Search over pressure for a target minimum direct gap in InAgSi2O6 (I-42m)

To find the pressure at which the minimum direct gap of InAgSi2O6 (I-42m) comes to 1.838 eV within 0.010 eV, we ran r2SCAN calculations in VASP. Only the settings 0, 4, 8 and 12 GPa were available for the runs.

At 0 GPa, the first calculation gave 1.758 eV. After the first run at the end of the range gave too low a value, the only settings left were on one side of it. We ran 8 GPa next. The result was 1.914 eV. A linear estimate from the last two runs gave about 4.1 GPa. At 4 GPa, the nearest available setting, the result was 1.839 eV. That result met the target of 1.838 eV, and no further runs were made.